For Sr2ZrTiO6 (I4/m), the pressure is sought at which the mean nearest-neighbour distance equals 2.0885 Å, within 0.0010 Å. Calculations with PBEsol, carried out in Quantum ESPRESSO, provide the answer. The available settings are restricted to 0, 1.5, 3 and 6 GPa, and no intermediate values can be computed.

A first calculation at 0 GPa yields 2.0942 Å.

The next run uses 3 GPa and gives 2.0819 Å. This setting was chosen because the value so far was too high, and pressure usually brings the atoms closer together.

Drawing a straight line through the two most recent results, one expects the target at roughly 1.4 GPa. At 1.5 GPa, the nearest setting to this, the value is 2.0880 Å.

It agrees with the target of 2.0885 Å within the tolerance, which concludes the search.